The aim was to find the pressure that brings the minimum direct gap of SrTe (rock salt) to 2.43 eV, within a tolerance of 0.01 eV, on the basis of PBE calculations carried out in CP2K. Runs can be carried out only at 0, 0.5, 1 and 2 GPa, with no intermediate settings.

The first run, at 0 GPa, gives 2.47 eV. With the first run placed at one end of the range of settings and its result too high, all remaining candidates lie on a single side. Among them, 0.5 GPa comes next, and it gives 2.44 eV. With this result inside the tolerance, the search stops, having taken two runs in total.